Among 9 crystals that contain hafnium, we look for one with a formation energy of −0.78 eV/atom, to within 0.10 eV/atom. Calculations use LDA in SIESTA, one candidate per run. Earlier calculations give the following values of mean nearest-neighbour distance for the candidates:

```
candidate    structure  mean nearest-neighbour distance (Å)
Hf4Ge3Sn2C3       P3m1                                2.327
HfNbO4           P-4m2                                2.055
Hf5C2N3           C2/m                                2.244
ZrHfPb2O6       P4/mmm                                2.210
HfN          NiAs type                                2.235
Sc3Hf            P-6m2                                3.073
BaSrHfTiO6       F-43m                                2.135
Hf2NbW2N5           Cm                                2.145
HfSnO4            Cmmm                                2.060
```

Earlier results for crystals that contain hafnium point to a trend. A larger mean nearest-neighbour distance mostly comes with a higher formation energy, so we pick candidates accordingly.

1. The first candidate is HfNbO4, with a formation energy of −3.40 eV/atom.
2. Because the result is too low, Hf4Ge3Sn2C3 is calculated next. Its mean nearest-neighbour distance of 2.327 Å is larger, and it yields 0.31 eV/atom.
3. Drawing a straight line through the two latest results gives a mean nearest-neighbour distance of about 2.247 Å. We take Hf5C2N3, at 2.244 Å the closest of those left, and get −1.95 eV/atom.

The search comes up empty this time. Every result so far, together with the rule we followed, points to a mean nearest-neighbour distance between 2.244 Å and 2.327 Å for the wanted crystal. Yet no untried candidate has a value in that window. Hf4Ge3Sn2C3 came closest, with 0.31 eV/atom.